Finding the biaxial strain in the (001) plane that gives SiC3 (P-4m2) a chosen minimum direct gap

At what biaxial strain in the (001) plane does the minimum direct gap of SiC3 (P-4m2) reach 1.47 eV, within 0.01 eV? Calculations with PBEsol in Elk answer this. The available settings are 0, +1.5, +3 and +4.5 %. No others can be computed.

We start at 0 % and get 1.64 eV. The value from the first run is too high. That run used an extreme setting, so every remaining setting lies on one side. We try +3 % next and get 1.49 eV.

The step helped but fell short. Continuing to +4.5 % gives 1.43 eV. No available setting works. The results for +3 % and +4.5 % straddle the target of 1.47 eV, yet neither is within the tolerance. We report +3 %, which gives 1.49 eV. A linear estimate places the target at about +3.5 %.

All runs described above appear below, in order.

| strain (%) | minimum direct gap (eV) |
|---|---|
| 0 | 1.64 |
| 3 | 1.49 |
| 4.5 | 1.43 |